At which pressure does the lattice parameter a of FeSi (P2_13) reach 4.3994 Å, within 0.0030 Å? Calculations with r2SCAN in GPAW answer this. Calculations can be done at 0, 4, 8 and 12 GPa and at no other setting.

Starting at 0 GPa, the result is 4.4237 Å. It is known that pressure usually shortens the lattice parameters. With the current value too high, the search continues at 4 GPa, which yields 4.4001 Å. This is within the tolerance, and the search ends.